The target is a minimum direct gap of 2.2 eV, within 0.1 eV, among 14 crystals that contain selenium. We evaluate the candidates singly with r2SCAN0 in VASP. A relaxation with PBE+D3(BJ) precedes these calculations and fixes the structures. Each candidate comes with a known mean atomic mass, listed below.

| candidate | structure | mean atomic mass (u) |
|---|---|---|
| WSe2 | P6_3/mmc | 114 |
| GaSe | P6_3/mmc | 74 |
| GaInSeS | P-6m2 | 74 |
| ScSbTe2Se | P2_1/m | 100 |
| HfSnSeS3 | P3m1 | 79 |
| ScAsTe2Se | R3m | 91 |
| Sb2Te2Se | R3m | 116 |
| ZrPtSe4 | P2/m | 100 |
| HfSe2 | CdI2 type | 112 |
| AsPTe2Se | R3m | 88 |
| ZrPtSe2S2 | Pm | 85 |
| SiSeS | P3m1 | 46 |
| Bi2Te2Se | R3m | 150 |
| Ga3InSeS3 | P3m1 | 62 |

The search draws on earlier results for crystals that contain selenium, in which the minimum direct gap is mostly smaller where the mean atomic mass is higher.

We begin with ScAsTe2Se, which gives 0.9 eV.

The value falls short, so we move to SiSeS, with a lower mean atomic mass of 46 u. It returns 3.2 eV.

A linear estimate from the last two results suggests a mean atomic mass of about 66 u. Among those left, Ga3InSeS3 is closest with 62 u. Its result is 3.0 eV.

The result exceeds the target. We therefore pick ZrPtSe2S2, whose mean atomic mass is higher at 85 u, and obtain 2.2 eV.

The calculation on ZrPtSe2S2 gives 2.2 eV, which meets the target of 2.2 eV. The search ends after four runs.